The search concerns 11 crystals of space group C2/m, and the goal is a formation energy of −1.9306 eV/atom, within 0.1000 eV/atom. With PBEsol in Quantum ESPRESSO, the candidates are calculated one at a time. The following table gives the mean atomic mass, known already, for all candidates.

\begin{tabular}{lr}
\hline
candidate & mean atomic mass (u) \\
\hline
Cu2Ag3Cl5 & 62.8 \\
CoRh & 80.9 \\
Na2MnO3 & 24.8 \\
La2Nb2O9 & 46.7 \\
TiSiO4 & 23.3 \\
ZnGa4Ni & 67.2 \\
Ba2Bi2Se3O2 & 106.8 \\
Y6ScAlN8 & 44.8 \\
Pb2SeS & 131.4 \\
MgV2O6 & 24.7 \\
Cd2Ge3 & 88.5 \\
\hline
\end{tabular}

Among crystals of space group C2/m, a higher mean atomic mass has mostly gone together with a higher formation energy in earlier results, and the search makes use of this.

Calculated first, Y6ScAlN8 has a formation energy of −1.7324 eV/atom.

Since the value exceeds the target, the search moves to Na2MnO3, whose mean atomic mass of 24.8 u is lower. Its result is −1.7618 eV/atom.

Being too high, the value points to a lower mean atomic mass. Accordingly, TiSiO4 (23.3 u) is calculated next, giving −2.8729 eV/atom.

With the last value too low, MgV2O6 is taken next, as its mean atomic mass (24.7 u) is higher. The calculation yields −2.5139 eV/atom.

In this case the search yields no crystal that meets the requirement. According to the calculations and the rule that directed the choice of candidates, the mean atomic mass sought lies between 24.7 u and 24.8 u. None of the untried crystals has a value there. The closest of the results, −1.7618 eV/atom, was obtained for Na2MnO3 in the course of four runs.